**The hunt for a set change in volume per atom among point defects in crystals that contain sulfur**

The search here runs through 13 point defects in crystals that contain sulfur, looking for a change in volume per atom of 2.7 % within 0.2 %. Each candidate is calculated in turn with PBE+D3(BJ), using the unnamed code. Each candidate's distance to the site's neighbours has been calculated before, and the values are listed below.

| candidate | crystal structure | defect | mean distance to neighbours (Å) |
|---|---|---|---|
| Mo4TeSe4S3 | Cm | Br-doped, cell of 24 atoms | 2.60 |
| NbMo3S8 | P-6m2 | 12.5% P | 2.42 |
| SnS2 | CdI2 type | Ga-doped, cell of 27 atoms | 2.50 |
| ZrHf3Se3S5 | Cm | Sc-doped, cell of 24 atoms | 2.60 |
| GaInS2 | P-6m2 | 25% Br | 2.87 |
| NbWS4 | P-6m2 | Cl-doped, cell of 24 atoms | 2.48 |
| SiS2 | Ibam | Al-doped, cell of 48 atoms | 2.25 |
| Mo4Se3S5 | P3m1 | 20% As | 2.60 |
| W2SeS3 | P3m1 | Fe-doped, +1% biaxial strain in the (0001) plane, cell of 24 atoms | 2.35 |
| Mo4SeS7 | P3m1 | Sb-doped, cell of 48 atoms | 2.65 |
| PtSeS | P3m1 | 16.7% Cl | 2.58 |
| GeSnSe2S2 | Pm | Al-doped, cell of 24 atoms | 2.52 |
| WS2 | R3m | 12.5% Sb | 2.75 |

Among point defects in crystals that contain sulfur, a larger distance to the site's neighbours has mostly gone together with a larger change in volume per atom in earlier results, and that pattern guides the search.

1. The first candidate is Al-doped GeSnSe2S2, and its change in volume per atom comes out as -0.3 %.
2. To bring the value up, a crystal with a larger distance to the site's neighbours is chosen: WS2 with 12.5% Sb, at 2.75 Å. It gives 2.7 %.

That matches the target of 2.7 %, so this crystal is the one sought.